The following question is considered: which of 12 niobium-doped crystals that contain nitrogen has a change in volume per atom of 0.59 %, within 0.07 %? The change in volume per atom is obtained with r2SCAN in the unnamed code, one candidate after another.

Earlier calculations provide the distance to the site's neighbours for every candidate. These values are collected in the following table.

```
candidate   crystal structure                      defect  mean distance to neighbours (Å)
Zr7HfN8                  C2/m  Nb-doped, cell of 32 atoms                            2.308
ZrHf3Ti2N6               C2/m  Nb-doped, cell of 24 atoms                            2.260
ZrHf3Mo2N6                 R3  Nb-doped, cell of 48 atoms                            2.280
Si2N2O                 Cmc2_1  Nb-doped, cell of 40 atoms                            1.962
WMoN2                  Pmc2_1  Nb-doped, cell of 32 atoms                            2.222
Hf4TiN5                I4/mmm  Nb-doped, cell of 50 atoms                            2.273
YZrN2                    R-3m  Nb-doped, cell of 28 atoms                            2.309
TaMoN                  P4/nmm  Nb-doped, cell of 24 atoms                            2.231
Zr5C3N2                  R-3m  Nb-doped, cell of 30 atoms                            2.284
Zr3HfTiN5                 R3m  Nb-doped, cell of 40 atoms                            2.267
HfTi2CN2                 Imm2  Nb-doped, cell of 30 atoms                            2.221
HfTi3C2N2                  Pm  Nb-doped, cell of 32 atoms                            2.181
```

The choice is guided by a trend seen in earlier results for niobium-doped crystals that contain nitrogen: among them, a larger distance to the site's neighbours mostly goes with a smaller change in volume per atom. The calculation is first performed for Nb-doped HfTi3C2N2, yielding a change in volume per atom of 0.82 %. To lower the result, a crystal with a larger distance to the site's neighbours is required, and Nb-doped HfTi2CN2, with 2.221 Å, is selected. It gives 0.77 %. A crystal with a larger distance to the site's neighbours is needed because the last value is too high. The choice falls on Nb-doped TaMoN (distance to the site's neighbours 2.231 Å), which gives 0.07 %. Since the value falls short of the target, a candidate with a smaller distance to the site's neighbours is chosen, namely Nb-doped WMoN2 (2.222 Å). The calculation yields 0.59 %. Since this value lies within the tolerance, the crystal is identified as the one that was sought, four runs having been made in all.